We looked for the pressure that brings the volume per atom of NiPdPt2Si4 (Pm) to 14.11 Å³ (tolerance 0.03 Å³), calculating with PBEsol in GPAW. We can carry out calculations at 0, 2, 4 and 8 GPa, and at no other settings.

We started at 4 GPa, which gives 13.84 Å³. So far the result is too low, and pressure lowers the volume per atom. That points to 2 GPa, which gives 13.98 Å³. Drawing a straight line through the last two results suggests about 0.1 GPa. The nearest setting we can use is 0 GPa, giving 14.12 Å³. That meets the tolerance, and the search finishes after three runs.

The table below summarises each run in turn, in the order carried out.

<table>
<tr><th>pressure (GPa)</th><th>volume per atom (Å³)</th></tr>
<tr><td>4</td><td>13.84</td></tr>
<tr><td>2</td><td>13.98</td></tr>
<tr><td>0</td><td>14.12</td></tr>
</table>